# Search for a given Young's modulus among crystals that contain vanadium

Among 12 crystals that contain vanadium, the one sought has a Young's modulus of 163.74 GPa, allowing 10.00 GPa. Its Young's modulus is obtained candidate by candidate with PET-OMAD-S in UPET. The table lists the formation energy for each candidate, known from earlier calculations.

| candidate | structure | formation energy (eV/atom) |
|---|---|---|
| YNb5VSn6 | Cmm2 | -0.3537 |
| ZrV3C4 | Pm-3m | -0.4761 |
| NbV2As | Ama2 | -0.3980 |
| Zr3VC2N2 | R3m | -1.2743 |
| TaNbVC2 | R3m | -0.5711 |
| Nb5VAs2 | P-4m2 | -0.3692 |
| VPt2Si3 | Pmc2_1 | -0.6826 |
| V3W | Fm-3m | -0.0513 |
| NbVC2 | R3m | 0.1157 |
| Ti2VCN2 | I4mm | -1.4029 |
| TaNb2V3C6 | P-6 | -0.0619 |
| ZrHfV4 | Cm | 0.0372 |

Among crystals that contain vanadium, a higher formation energy has mostly gone with a lower Young's modulus in earlier results, and the search uses this to choose. For ZrV3C4, the first candidate, the calculation gives 421.07 GPa. Since the result exceeds the target, NbVC2 follows, its formation energy being higher at 0.1157 eV/atom. The result is 157.09 GPa. The search ends here, since this crystal meets the target of 163.74 GPa.